## Picking out one of the crystals that contain sulfur by its effective hole mass

Among 9 crystals that contain sulfur, we look for one with an effective hole mass of 0.248 mₑ, within 0.020 mₑ. We calculate candidates one by one with LDA in CP2K 2026.2. The calculations start from crystal structures that PBE has already relaxed.

The table lists the band gap of every candidate, taken from earlier calculations.

```
candidate	band gap (eV)
Ge5Te3SeS (Cm)	0.585
Mg8TeSe3S4 (P3m1)	0.909
Zn6Te5S (Cm)	0.622
Ge2Sn2Te3S (Cm)	0.463
CdS (P6_3mc)	0.725
MgMnS2 (C2/m)	0.946
Zn2Cd4Se3S3 (P3m1)	0.317
MnSO4 (Cmcm)	1.535
ZnPb2Te2S (P3m1)	0.733
```

Earlier results on crystals that contain sulfur point to a trend: where the band gap is larger, the effective hole mass is mostly larger. This trend guides the choice.

1. Our first choice, MgMnS2, yields 0.586 mₑ.
2. Too high. A smaller band gap should help, so we try Ge5Te3SeS (0.585 eV) and get 0.252 mₑ.

This is the crystal we are looking for, so the search stops here.